Out of 14 crystals that contain tellurium, we look for a crystal whose maximum zone-centre phonon frequency without LO shift comes to 748 cm⁻¹, allowing 10 cm⁻¹. Its maximum zone-centre phonon frequency without LO shift is computed candidate by candidate with MACE-MPA-0 in MACE. The mean atomic mass is already known for every candidate, and the table below lists it.

```
candidate,mean atomic mass (u)
Sn5Te4Se (I4/mmm),118
CeTe (rock salt),134
Sr2Hg2TeC (P-6),119
Cd3TeSeS (Imm2),96
CoPd3Te2Se2 (P3m1),99
Mn2GaAgTe4 (I-42m),100
Li2TeO4 (Cmcm),29
CdGeTeSe (R3m),98
CrReTe6 (P4/m),125
Li8Te3O (Pm-3m),38
Pb4TeSeS2 (R3m),137
AgTe3 (Im-3m),123
Cu3BiTe4 (I-42m),114
Zn3HgTeS3 (Cm),78
```

Among crystals that contain tellurium, a higher mean atomic mass has mostly gone together with a lower maximum zone-centre phonon frequency without LO shift in earlier results, and the search uses this to decide which candidate to try.

1. Our first calculation is for AgTe3, and it returns a maximum zone-centre phonon frequency without LO shift of 100 cm⁻¹.
2. Because the last value is too low, the next candidate should have a lower mean atomic mass. Li2TeO4, at 29 u, is chosen and yields 748 cm⁻¹.

Because this result meets the target of 748 cm⁻¹ within the tolerance, this crystal is the one the search was after.